Using LDA in CP2K 2026.2, we look for the strain along [0001] under uniaxial stress at which NaInO2 (R-3m) reaches a volume per atom of 11.920 Å³, allowing 0.006 Å³ either way. Runs can only be done at the following settings: -0.5, 0, +0.5 and +1 %.

We start at 0 % and get 11.960 Å³. We know that stretching a crystal usually gives it more volume. With the current value too high, that points toward −0.5 %, which comes out at 11.921 Å³. This is close enough to the target of 11.920 Å³, which ends the search after two runs.